**Tuning the volume per atom of NiCu6Pt (P4/mmm) through the biaxial strain in the (001) plane**

The aim of this part of the work was to locate the biaxial strain in the (001) plane for which the volume per atom of NiCu6Pt (P4/mmm) equals 12.487 Å³ within a tolerance of 0.008 Å³. The calculations were carried out with PBE in VASP. Since runs are possible only at 0, +1.5, +3 and +4.5 %, the answer is restricted to these values.

An initial calculation at +3 % yields 12.450 Å³.

It is known that stretching a crystal usually gives it more volume. As the current result was too low, this pointed to +4.5 % as the next setting, and the run there gave 12.483 Å³. This is close enough to the target of 12.487 Å³ to fall within the tolerance, which ended the search.